To find out which biaxial strain in the (0001) plane gives GaInP2 (R3m) a minimum direct gap of 0.392 eV, within 0.005 eV, we carry out a series of PBE calculations in CP2K. Calculations are available only at the following settings: -0.75, 0, +0.75 and +1.5 %.

The first run, at 0 %, gives 0.466 eV. The value is too high, and the direction to move is not yet known, so a second run follows at +1.5 %. It yields 0.394 eV. This is within the tolerance, so the search ends here after two runs.